I wanted to know at which share of N replaced by C the volume per atom of ZrN (rock salt) reaches 12.443 Å³, within 0.040 Å³. I answered this with calculations using PBE in CP2K 2026.2. My runs can be set up at 0, 25, 50, 75 and 100 % and nowhere else.

I started at 100 %, which gives 12.978 Å³.
My first run used a setting at one end of the range, and its value came out too high. That leaves only the settings on one side, so I ran 75 % next. It gives 12.761 Å³.
Drawing a straight line through the last two points puts the target at about 38 %. At 50 %, the closest available setting, the result is 12.539 Å³.
Since the step went the right way but stopped short, I continued to 25 %, which gives 12.323 Å³.
I stopped without a setting that matches. The target, 12.443 Å³, falls between the results at 25 % and 50 %, which are adjacent, and neither is close enough. The nearest result belongs to 50 % and is 12.539 Å³. Joining the two results by a straight line, I estimate that 12.443 Å³ would be reached at about 39 %.

All runs are collected in the following table in the order in which they were carried out.

```
share replaced (%)  volume per atom (Å³)
100                               12.978
75                                12.761
50                                12.539
25                                12.323
```